**Progress on finding the share of In replaced by Al that gives GaIn3N4 (Cm) the wanted density**

We have been determining, by calculation with r2SCAN in the unnamed code, which share of In replaced by Al gives GaIn3N4 (Cm) a density of 3.98 g/cm³ to within 0.10 g/cm³. Only the settings 0, 33.3, 66.7 and 100 % were available for runs, and no values between them have been computed.

The search opened with a run at 0 %, which gave 6.74 g/cm³. Since the first result was too high and had come from a setting at the edge of the range, every remaining candidate lay on a single side of it. The search moved to 66.7 %, and this run gave 5.15 g/cm³.

The direction was right but the step was too small, so the following run went further, to 100 %, where we found 4.03 g/cm³. That is close enough to the target of 3.98 g/cm³, and no further runs were needed.